Runs with PBEsol in Quantum ESPRESSO search for the biaxial strain in its plane that brings the electron affinity of BN (single layer) to 1.297 eV, within 0.020 eV. Runs are possible only at -0.75, 0, +0.75 and +1.5 %.

Run one: 0 %, giving 1.244 eV. The value falls short of the target. To find the direction, a second run is made at -0.75 %. Result: 1.161 eV.

Drawing a straight line through the last two results puts the target at about +0.48 %. The run at +0.75 %, the nearest setting, gives 1.330 eV. Between 0 % and +0.75 %, two neighbouring settings, the result passes 1.297 eV. Neither is close enough. +0.75 % is nearest, with 1.330 eV. By a straight line, the target would be reached at about +0.46 %.

Listed here in chronological order are all the runs just described.

| strain (%) | electron affinity (eV) |
|---|---|
| 0 | 1.244 |
| -0.75 | 1.161 |
| 0.75 | 1.330 |